Biaxial strain in the (100) plane as a control on the Fermi velocity of CaCuO2 (P4/mmm)

Using PBE in SIESTA 5.4.2, we look for the biaxial strain in the (100) plane that brings the Fermi velocity of CaCuO2 (P4/mmm) to 6.2 ×10⁵ m/s, allowing a tolerance of 0.1 ×10⁵ m/s. It should be kept in mind that the calculations were restricted to -4.5, -3, -1.5 and 0 %.

Starting at 0 %, the result is 6.5 ×10⁵ m/s.

A value that is too high at the very end of the range leaves only one direction open. The search accordingly moves to −3 %, where the result is 6.2 ×10⁵ m/s. With the result now inside the tolerance, the search ends. It required two runs in all.